# The volume per atom of Ba2TiSnO6 (P4/mmm) as a function of biaxial strain in the (001) plane, with a search for a target value

Using r2SCAN in VASP, I searched for the biaxial strain in the (001) plane that gives Ba2TiSnO6 (P4/mmm) a volume per atom of 13.671 Å³, within 0.030 Å³. I could only run the calculations at 0, +1, +2 and +3 %.

The run at 0 % comes first and gives 13.468 Å³. So far the result is too low, and stretching a crystal usually gives it more volume. I therefore tried +2 % next and got 13.837 Å³. A linear estimate gives about +1.1 %. The nearest setting to that is +1 %, where the result is 13.650 Å³. This is within the tolerance, so I stopped after three runs.